For ZrTiO4 (I-4m2), which biaxial strain in the (001) plane brings the minimum direct gap to 2.54 eV, within 0.01 eV? We calculate it with PBEsol, using SIESTA. Only -1.6, -0.8, 0, +0.8 and +1.6 % are possible settings for a run here.

Starting from +1.6 %, we obtain 2.46 eV. The first run used a setting at the end of the range. Its result was too low. Only settings on one side remain. The next run uses +0.8 %. It gives 2.49 eV. From the last two runs, a straight line gives about -0.53 %. Closest available is -0.8 %, which gives 2.59 eV. Fit a straight line to the last two results and the target lands at roughly 0.00 %. At 0 %, the nearest setting, we get 2.54 eV. The result matches 2.54 eV within the tolerance, which ends the search after four runs.